# How we picked a crystal by its transverse speed of sound from crystals of the Cu3Au type

The search ran over 15 crystals of the Cu3Au type, looking for a transverse speed of sound of 4.3 km/s within 0.1 km/s. Candidates were calculated one after another with PBEsol in Quantum ESPRESSO. The table below gave the mean nearest-neighbour distance for every candidate, taken from earlier calculations.

\begin{tabular}{lr}
\hline
candidate & mean nearest-neighbour distance (Å) \\
\hline
TiAl3 & 2.7899 \\
Mn3Fe & 2.4355 \\
CaLa3 & 3.6845 \\
HfIr3 & 2.7727 \\
Cu3Au & 2.6244 \\
NbCo3 & 2.5355 \\
Ni3Pb & 2.6478 \\
AlAu3 & 2.8547 \\
HfAl3 & 2.8668 \\
NbRh3 & 2.7193 \\
NbIr3 & 2.7434 \\
YIn3 & 3.2275 \\
GaAu3 & 2.8687 \\
YPt3 & 2.8714 \\
YPb3 & 3.3964 \\
\hline
\end{tabular}

The choice was guided by earlier results for crystals of the Cu3Au type, where those with a larger mean nearest-neighbour distance mostly had a lower transverse speed of sound.

Our first calculation was for CaLa3 and gave a transverse speed of sound of 1.7 km/s. Since the result was below the target, we moved to a smaller mean nearest-neighbour distance and took YPt3 (2.8714 Å), which gave 2.3 km/s. The value was too low. Next came Mn3Fe, a crystal with a smaller mean nearest-neighbour distance (2.4355 Å), and it gave 4.3 km/s. That result met the target, and we were done after three runs.